This experiment determines, with rev-vdW-DF2 in VASP, the biaxial strain in the (0001) plane at which GeSb2Te3Se (R3m) has a volume per atom within 0.040 Å³ of 29.258 Å³. The available settings are limited to -1.6, -0.8, 0, +0.8 and +1.6 %, and each run uses one of these.

At 0 % the first result is 28.879 Å³.

At this stage the result is too low, and stretching a crystal usually gives it more volume. Setting +1.6 % is therefore run next. It gives 29.252 Å³.

With this result inside the tolerance, the search is concluded.